Adjusting pressure to reach a target volume per atom in CoSO4 (Cmcm)

Target for this search: a volume per atom of 11.058 Å³ for CoSO4 (Cmcm), within 0.030 Å³, set by choosing the pressure. The runs are done with PET-OMat-S in UPET. The available settings are 0, 1.5, 3 and 4.5 GPa, and runs at settings in between are not possible.

At 1.5 GPa, the first result is 11.290 Å³.

Our value at this stage is too high, and pressure lowers the volume per atom. The next setting is therefore 3 GPa, with a result of 11.073 Å³.

The search is complete after two runs, since the value meets the tolerance.